### Finding the biaxial strain in the (010) plane at which Ta3NbN4 (Imm2) has the desired density

At what biaxial strain in the (010) plane does the density of Ta3NbN4 (Imm2) reach 12.94 g/cm³, within 0.02 g/cm³? This is determined by calculations with PET-OMat-S in UPET. Calculations are possible at -0.5, 0, +0.5 and +1 % and at no other settings.

The first run, at 0 %, gives 13.06 g/cm³. It is known that stretching a crystal usually lowers its density. With the current value too high, this points to +0.5 % as the next setting, which gives 12.95 g/cm³. The result lies within the tolerance of the target value, so the search is complete after two runs.